This search covers 9 crystals that contain potassium. The aim is a minimum direct gap of 1.430 eV, within 0.100 eV, calculated with PBE in VASP, one crystal after another.

Earlier calculations give the formation energy for each candidate, listed in the table below.

```
candidate,structure,formation energy (eV/atom)
K2SeBr6,Fm-3m,-0.987
KLiTe2H2,Pm,-0.438
KNaTiF6,F-43m,-3.238
K3LiCr2O8,P-3m1,-2.041
K2ZrZnO4,F-43m,-2.007
RbKCl2,P4/mmm,-1.970
RbK3Te4Se,R3m,-0.603
K2VAgS4,Fddd,-0.958
KAs4BrO6,P6/mmm,-1.340
```

For crystals that contain potassium, earlier results link a higher formation energy to a smaller minimum direct gap in most cases. That guides which candidate comes next.

We start with K2SeBr6 and get 1.983 eV.

Too high. We pick RbK3Te4Se with a higher formation energy of -0.603 eV/atom and obtain 0.983 eV.

A straight line through the last two results puts the target at a formation energy of about -0.775 eV/atom. Of the candidates left, K2VAgS4 comes nearest (-0.958 eV/atom) and gives 1.415 eV.

This crystal fits 1.430 eV, so the search closes after three runs.